Selecting from crystals that contain ruthenium by minimum direct gap

Using LDA in GPAW 26.7.0, the minimum direct gap is calculated for candidates from 12 crystals that contain ruthenium in turn until one lies within 0.04 eV of 0.71 eV. Earlier calculations provide the volume per atom of all candidates. They are collected in the table below.

| candidate | volume per atom (Å³) |
|---|---|
| RuSi (P2_13) | 12.72 |
| RuS2 (Pa-3) | 14.20 |
| NbRuBi (half-Heusler) | 19.69 |
| RuSe2 (Pnnm) | 17.59 |
| TaRuSb (half-Heusler) | 18.68 |
| RuAsS (P2_1/c) | 15.61 |
| Fe3RuC4 (R3) | 8.58 |
| RuP4 (P2_1/c) | 14.98 |
| Ga3Ru (P4_2/mnm) | 16.89 |
| NbRuSb (half-Heusler) | 18.67 |
| NbRuAs (half-Heusler) | 16.75 |
| RuAs2 (Pnnm) | 16.25 |

In earlier results for crystals that contain ruthenium, the volume per atom and the minimum direct gap mostly rise together: a larger volume per atom comes with a larger minimum direct gap. This is used to select candidates. For the first candidate, RuSi, the minimum direct gap comes out as 0.31 eV. Below target. Next is RuAsS, chosen for its larger volume per atom (15.61 Å³), with the result 1.34 eV. Fitting a straight line to the last two points gives a target volume per atom near 13.84 Å³. RuS2, with 14.20 Å³, is the nearest candidate left and gives 0.71 eV. This crystal meets the target, which ends the search.